**Finding the biaxial strain in the (0001) plane that gives Li3N (P6/mmm) a chosen strain normal to the plane**

At what biaxial strain in the (0001) plane is the strain normal to the plane of Li3N (P6/mmm) equal to 0.225 %, within 0.020 %? PBEsol calculations in Quantum ESPRESSO give the answer. Runs are possible only at the following settings: -2.4, -1.2, +1.2 and +2.4 %.

At -1.2 % the result is 0.113 %. The current value is too low. It is known that a crystal that is stretched in a plane usually gets thinner across it. This points to -2.4 %, and the run there gives 0.225 %. Close enough to the target. Search finished after two runs.